This section searches 15 crystals of space group I4/mmm for a mean nearest-neighbour distance of 2.51 Å within 0.04 Å, calculating one candidate after another with AM05 in SIESTA.

The following table gives the known mean atomic mass of all candidates.

| candidate | mean atomic mass (u) |
|---|---|
| Hf3C2N | 95.6 |
| CsLi2CuO2 | 40.4 |
| Nb2Se5 | 83.0 |
| CaPd2P2 | 63.0 |
| InNi3 | 72.7 |
| SrCu2S2 | 55.8 |
| Li2CN2 | 10.8 |
| YSc4N5 | 33.9 |
| MoGe2 | 80.4 |
| AlCd2 | 83.9 |
| Li2GeN2 | 22.9 |
| Zn3Cd | 77.1 |
| InCu2 | 80.6 |
| Cs5Ca2As3 | 96.9 |
| Li2SiN2 | 14.0 |

For crystals of space group I4/mmm, earlier results indicate that the mean nearest-neighbour distance is mostly larger where the mean atomic mass is higher. The search uses this as a guide. Run 1: InNi3, 2.57 Å. The result exceeds the target. The next candidate has a lower mean atomic mass: CaPd2P2 (63.0 u), giving 2.47 Å. This is the crystal sought. The search is complete after two runs.